# Matching a required formation energy within a set of crystals of three elements

We now seek, among 9 crystals of three elements, a crystal with a formation energy of -2.09 eV/atom, allowing 0.10 eV/atom. The formation energy is obtained with PBE+U in VASP 6.6.1 for one candidate after another.

The table below gives the mean atomic mass of each candidate, which is known beforehand.

```
candidate   structure  mean atomic mass (u)
BaCr2F8          I422                 35.76
CsCrF5         Pmc2_1                 39.99
Eu2AlRu2         Cmce                106.61
Na3Mn6O13        C2/m                 27.57
LiCr3O6            P2                 25.89
Cr3Ni2O8       Cmc2_1                 30.87
Eu2Cu5Si8       P-3m1                 56.42
CoRh2O4        spinel                 46.96
Eu3Ir4Ge16     I4/mmm                103.78
```

The choice is guided by what earlier results show for crystals of three elements: a higher mean atomic mass usually comes with a higher formation energy.

The search starts with CoRh2O4. Its formation energy is -1.21 eV/atom.

This is too high, so the next candidate should have a lower mean atomic mass: LiCr3O6, with a mean atomic mass of 25.89 u. It gives -2.10 eV/atom.

Its result lies within the tolerance of the target, so this is the crystal sought, found after two runs.